# Determination of the biaxial strain in the (001) plane giving a set volume per atom for Si (diamond)

Target: a volume per atom of 19.792 Å³ within 0.030 Å³ for Si (diamond). Variable: biaxial strain in the (001) plane. Calculations: SCC-DFTB, DFTB+. Only the settings -2.25, -1.5, -0.75 and 0 % are available for calculation.

Run 1 (0 %): 20.340 Å³.

It is known that stretching a crystal usually gives it more volume. With the value too high, the search moves to -1.5 %, which gives 19.987 Å³.

A straight line through the last two runs reaches the target at about -2.33 %. The nearest available setting is -2.25 %, which gives 19.809 Å³.

That meets the target of 19.792 Å³ within the tolerance, so no further run is needed.